At which pressure does KLaSn2O6 (P4/mmm) have a density of 6.304 g/cm³? A deviation of up to 0.020 g/cm³ is accepted. The search uses CHGNet 0.3.0 calculations run in the chgnet package. Runs are possible only at the following settings: 0, 2.5, 5, 7.5 and 10 GPa.

Run 1: 0 GPa. Result: 6.107 g/cm³. The current value is too low. It is known that pressure raises the density. The next setting is chosen on that basis. The run uses 5 GPa. It gives 6.313 g/cm³. This value is within the tolerance around the target of 6.304 g/cm³. The search is complete after two runs.